### Screening crystals of space group P31m for a target bulk modulus

Aim: find which of 8 crystals of space group P31m has a bulk modulus of 45 GPa, within 4 GPa. The bulk modulus is calculated with PET-OMat-S in UPET 0.3.1, one candidate at a time. For each candidate, earlier calculations provide the mean nearest-neighbour distance. These values are listed below.

```
candidate    mean nearest-neighbour distance (Å)
Hg3SeS2                                    2.616
Ga6AsN5                                    2.017
In6AsN5                                    2.225
Al2GaB3N6                                  1.654
Ca6As3Br2Cl                                2.885
FeCoNiPd                                   2.545
Al6AsN5                                    1.952
Sc2Ga3InN6                                 2.010
```

Earlier results for crystals of space group P31m show a trend. Those with a larger mean nearest-neighbour distance mostly have a lower bulk modulus. This guides the choice of candidates.

First candidate: FeCoNiPd. Its bulk modulus comes out at 82 GPa. This is too high. The next choice is Ca6As3Br2Cl, whose mean nearest-neighbour distance is larger, at 2.885 Å. It gives 32 GPa. This is too low. The next choice is Hg3SeS2, whose mean nearest-neighbour distance is smaller, at 2.616 Å. It gives 45 GPa. It meets the target of 45 GPa within the tolerance. The search stops after three runs.